## Target mean nearest-neighbour distance of Li2TaNbO6 (R3) and the corresponding shear strain between [11-20] and [0001]

The question is at which shear strain between [11-20] and [0001] the mean nearest-neighbour distance of Li2TaNbO6 (R3) comes to 1.928 Å, within 0.001 Å. It was answered by calculations with PBEsol using VASP. No settings other than 0, +1.12, +2.25 and +3.38 % can be used in the calculations.

A first run was made at 0 % and gave 1.932 Å.
With the first run placed at the end of the range and its value found to be too high, the settings on one side were excluded. The calculation at +1.12 % followed and gave 1.928 Å.
This lies within the tolerance, and the search was ended after two runs.